### Screening crystals that contain zirconium for a target band gap

We look for a crystal with a band gap of 5.2 eV, within 0.2 eV, among 12 crystals that contain zirconium. Each candidate is calculated separately with SCAN, using VASP. Structural relaxation was carried out in advance with r2SCAN, and the values were calculated for those structures.

The table below gives the known mean atomic mass of every candidate.

```json
[
  {"candidate": "ZrNb2N3 (Amm2)", "mean atomic mass (u)": 53.2},
  {"candidate": "Zr2HfMoN4 (C2/m)", "mean atomic mass (u)": 64.1},
  {"candidate": "ZrGeC2 (R3m)", "mean atomic mass (u)": 47.0},
  {"candidate": "ZrTiO4 (Pmmm)", "mean atomic mass (u)": 33.8},
  {"candidate": "Ba2Zr4SnPbO12 (Amm2)", "mean atomic mass (u)": 57.9},
  {"candidate": "ZrO2 (fluorite)", "mean atomic mass (u)": 41.1},
  {"candidate": "MgZrO3 (R3c)", "mean atomic mass (u)": 32.7},
  {"candidate": "ZrHfO4 (P2_12_12)", "mean atomic mass (u)": 55.6},
  {"candidate": "Zr2GeO6 (I4/mmm)", "mean atomic mass (u)": 39.0},
  {"candidate": "ZrHfN2 (Pmmn)", "mean atomic mass (u)": 74.4},
  {"candidate": "ZrNbWC3 (P3m1)", "mean atomic mass (u)": 67.3},
  {"candidate": "ZrSnSe4 (Cmmm)", "mean atomic mass (u)": 87.6}
]
```

Previous work on crystals that contain zirconium indicates that a higher mean atomic mass usually accompanies a smaller band gap. This relation helps decide which candidate to try next. Starting with ZrGeC2, we obtain 1.5 eV. Since the last result is too low, MgZrO3 is chosen next for its lower mean atomic mass of 32.7 u. The calculation gives 5.3 eV. After two runs, the target is reached: MgZrO3 gives 5.3 eV, close enough to 5.2 eV.